Calculations with r2SCAN+D3(BJ), run in VASP 6.6.1, were set up to find the biaxial strain in the (0001) plane at which the strain normal to the plane of TaMo3Se8 (P-6m2) reached 0.680 %, give or take 0.060 %. Only a fixed set of settings was available for the simulations: -1.6, -0.8, +0.8 and +1.6 %.

The first run, at −0.8 %, gave 0.321 %. With the current value too low, the search drew on a basic fact: a crystal that is stretched in a plane usually gets thinner across it. Following it, the next run was made at −1.6 % and gave 0.646 %. That was close enough to 0.680 %, and the search ended after two runs.